We want to find the share of Ga replaced by Pb at which Ga3SbAs2 (P3m1) has a distance to the site's neighbours of 2.86 Å, within 0.01 Å. To find it, we use calculations with PBE, carried out in GPAW 26.7.0. Calculations are available only at the following settings: 0, 3.7, 8.33 and 16.67 %.

At 8.33 %, the first calculation gives 2.81 Å. This lies below the target. To learn which way the value moves, we add a run at 3.7 %, and it gives 2.80 Å.

That moved away from the target. We therefore turn to the other side and run at 16.67 %, which gives 2.86 Å. That is close enough to 2.86 Å, and the search stops after three runs.